Looking for a crystal with a chosen maximum zone-centre phonon frequency without LO shift among crystals that contain caesium

Among 11 crystals that contain caesium, I searched for the one whose maximum zone-centre phonon frequency without LO shift is 638 cm⁻¹, with a tolerance of 20 cm⁻¹. I calculated the maximum zone-centre phonon frequency without LO shift for each candidate in turn using PBEsol in Quantum ESPRESSO 7.5.

I started from earlier calculations of the mean nearest-neighbour distance, which I collected for all candidates in this table:

```
candidate   structure  mean nearest-neighbour distance (Å)
Cs2NaScCl6      Fm-3m                                 2.74
CsLiNiF6        F-43m                                 2.05
CsSbF6            R-3                                 2.06
Cs2GeCl6        Fm-3m                                 2.60
CsRbICl          P4mm                                 3.38
Cs2Se3         Cmc2_1                                 2.85
Cs2S         P6_3/mmc                                 3.47
CsCl         P6_3/mmc                                 3.37
Cs2PdI6         Fm-3m                                 2.97
CsAlC2O6          R-3                                 1.52
Cs2NaYCl6       Fm-3m                                 2.85
```

For crystals that contain caesium, earlier results suggest that the maximum zone-centre phonon frequency without LO shift is mostly lower when the mean nearest-neighbour distance is larger. I used this rule to pick candidates.

I began the search with CsAlC2O6 and obtained 1436 cm⁻¹. The value was too high. I therefore picked Cs2NaScCl6, with a larger mean nearest-neighbour distance of 2.74 Å, and got 296 cm⁻¹. The straight line through the two most recent results meets the target at a mean nearest-neighbour distance of about 2.37 Å. The nearest candidate still left was Cs2GeCl6 (2.60 Å), which gave 296 cm⁻¹. Because the result was too low, I looked for a smaller mean nearest-neighbour distance and chose CsLiNiF6 at 2.05 Å. I got 634 cm⁻¹. This crystal matches the target of 638 cm⁻¹ within the tolerance, which ended my search.